The aim was to find the biaxial strain in the (0001) plane at which the volume per atom of GaInCu2O4 (P-3m1) reached 12.49 Å³, within 0.05 Å³. This was done with MACE-MPA-0 calculations in MACE. Only the settings -2.4, -1.2, 0, +1.2 and +2.4 % were available for the runs.

The first run, at 0 %, gave 12.95 Å³. At this stage the result was too high. It is known that stretching a crystal usually gives it more volume, so the search moved to -1.2 %. There the value was 12.72 Å³. A straight line through the last two runs reached the target at about -2.4 %. The nearest available setting was -2.4 %, which gave 12.49 Å³. This was within the tolerance, and the search ended there.

The table below collects every run from this section, in the order in which they were performed.

| strain (%) | volume per atom (Å³) |
|---|---|
| 0 | 12.95 |
| -1.2 | 12.72 |
| -2.4 | 12.49 |